We searched 12 crystals that contain strontium for one with a formation energy of -2.960 eV/atom, to within 0.100 eV/atom. Candidates were calculated one after the other with MACE-MPA-0 in MACE. The table below gives the mean nearest-neighbour distance for each candidate, as obtained in earlier calculations.

```
candidate   structure  mean nearest-neighbour distance (Å)
Sr2ScNbO6        I4/m                                2.150
SrMnIn2        I4/mmm                                3.094
Sr2SO            Pmma                                2.724
SrCuSeO          Cmcm                                2.182
SrCdFeBi       I4/mmm                                2.995
SrZrTiPbO6        I-4                                2.134
SrNb3O6           R3m                                2.159
Sr2NbAuO6       Fm-3m                                2.191
BaSrHfNbO6       Pmmm                                2.240
SrCd2As2        P-3m1                                2.850
Sr4GeTe4Se        R3m                                3.219
Sr2HfTiO6      P4/mmm                                2.152
```

Among crystals that contain strontium, a larger mean nearest-neighbour distance mostly goes with a higher formation energy, according to earlier results. This guides which candidate to try next. We started with Sr2NbAuO6, which gives -2.171 eV/atom. Too high a value calls for a smaller mean nearest-neighbour distance. The next candidate is SrZrTiPbO6, at 2.134 Å, and it gives -2.924 eV/atom. This crystal therefore meets the requirement, and no further candidates need to be calculated.